Using SIESTA 5.4.2 with LDA, candidates from 13 crystals that contain scandium are calculated one by one until the band gap matches 0.8 eV within 0.1 eV. For each candidate, the volume per atom was obtained in earlier calculations. The values are collected here.

```
candidate            volume per atom (Å³)
ScAlAu2 (Heusler)                   16.74
Sc3InN4 (P4/mmm)                    11.31
Sc2Te2Se (R-3m)                     25.29
ScSbTe2Se (C2/m)                    27.67
Sc3BN4 (Cmc2_1)                     10.99
Sc4S3N (Pm-3m)                      15.21
YSc2InO6 (Cm)                       12.65
ScAl3O6 (R3)                         8.99
MgSc (CsCl type)                    21.60
YScInN3 (P3m1)                      12.41
ScNi2 (cubic Laves)                 12.65
LiScS2 (P-6m2)                      19.89
Sc4InN5 (Immm)                      11.22
```

Earlier results for crystals that contain scandium show that those with a larger volume per atom mostly have a smaller band gap, and this guides the choice.

The first candidate is ScSbTe2Se, with a band gap of 0.0 eV.

The result is too low, so the search moves to a smaller volume per atom. For MgSc, with 21.60 Å³, the value is 0.0 eV.

That is too low, so the next candidate should have a smaller volume per atom: LiScS2, with 19.89 Å³. It gives 0.8 eV.

Here the search ends, since this is the crystal we wanted.